Calculations with PBEsol in VASP were used to determine the biaxial strain in the (001) plane at which the minimum direct gap of K2TaNbO6 (Amm2) reaches 1.812 eV, within 0.010 eV. No settings other than -1.5, -0.75, 0, +0.75 and +1.5 % were considered in the calculations.

A first run is made at 0 %. It gives 1.878 eV. This is too high, and the direction cannot be told from one run, so a second run is made at −0.75 %, giving 1.957 eV. The last two runs, joined by a straight line, place the target at about +0.63 %. At +0.75 %, the nearest setting available, 1.817 eV is obtained. The deviation from the target is within the tolerance. The search was therefore closed.